The question here is at which share of Sr replaced by La the volume per atom of Sr2Bi (I4/mmm) reaches 32.8 Å³, within 0.3 Å³. We answer it with calculations using PBEsol in VASP 6.6.1. Results can be looked up for the settings 0, 25, 50, 75 and 100 %, but not for any intermediate setting.

The search begins with a run at 25 %. The result is 36.7 Å³.

That is too high, and one run alone does not show which way to go, so a second run is made at 75 %. It gives 33.7 Å³.

A linear estimate from the last two runs puts the target near 90 %. We use the closest available setting, 100 %, and get 32.7 Å³.

This meets the target within the tolerance. In total the search took three runs.